We look for the biaxial strain in the (100) plane that brings the density of ScTaO4 (P2_1) to 7.411 g/cm³, with a tolerance of 0.020 g/cm³, using PBEsol calculations in VASP. Calculations can only be run at the following settings: 0, +1.5, +3 and +4.5 %.

A first run at +1.5 % yields 7.285 g/cm³. At this stage the value is too low. We know that stretching a crystal usually lowers its density, so we move to 0 % and obtain 7.424 g/cm³. The target of 7.411 g/cm³ is met within the tolerance, and the search ends here.